Target: a transverse strain of -0.321 % for S (P3_221), within 0.080 %, reached by adjusting the strain along [1-100] under uniaxial stress. Each run is a PBE+D3(BJ) calculation in VASP 6.6.1. Calculations are possible at -3, -1.5, +1.5 and +3 % and at no other setting.

At +3 %, the first result is -0.712 %. So far the result is too low. It is known that a crystal that is stretched in one direction usually shrinks across it. The next setting was therefore -1.5 %, which gave 0.457 %. A straight line through the two latest results meets the target at about +1.5 %. The setting +1.5 % is taken as nearest and gives -0.377 %. The target is reached within the tolerance, and the search is stopped.